Setting the biaxial strain in the (100) plane to get the target density for Y2AgGe2 (P4/mbm)

To see where the density of Y2AgGe2 (P4/mbm) comes to 6.746 g/cm³ within 0.010 g/cm³, I varied the biaxial strain in the (100) plane and calculated each case with PET-OMAD-S in UPET. Of all the settings, only -1, 0, +1 and +2 % are open to me for runs.

Starting at -1 %, I got a value of 6.896 g/cm³. The value so far was too high. Since stretching a crystal usually lowers its density, I knew which side to go to, and the next run at 0 % gave 6.835 g/cm³. From a linear estimate based on the last two results, the target should lie near +1.5 %. I ran the closest available setting, +1 %, and got 6.777 g/cm³. A straight line through the last two runs reaches the target at about +1.5 %. The nearest setting I could use was +2 %, and it gave 6.713 g/cm³. I could not find a setting within the tolerance. The target, 6.746 g/cm³, lies between what I got for +1 % and for +2 %, which are next to each other in the list. +1 % is closer, with 6.777 g/cm³, and linear interpolation suggests the target would be reached near +1.5 %.